## MgAg (CsCl type): finding the pressure that gives a target maximum zone-centre phonon frequency without LO shift

To find the pressure at which MgAg (CsCl type) has a maximum zone-centre phonon frequency without LO shift of 253.33 cm⁻¹, within 3.00 cm⁻¹, a series of PBEsol calculations was run in the unnamed plane-wave code. Only the settings 0, 5, 10 and 15 GPa were available for the runs.

The search begins at 15 GPa, with a result of 271.32 cm⁻¹.

The opening run sat at one end of the available settings, and the value it produced was too high. The remaining candidates all lie on one side, so 10 GPa comes next. Its result is 253.79 cm⁻¹. That value is close enough to the target of 253.33 cm⁻¹, and no further runs are needed.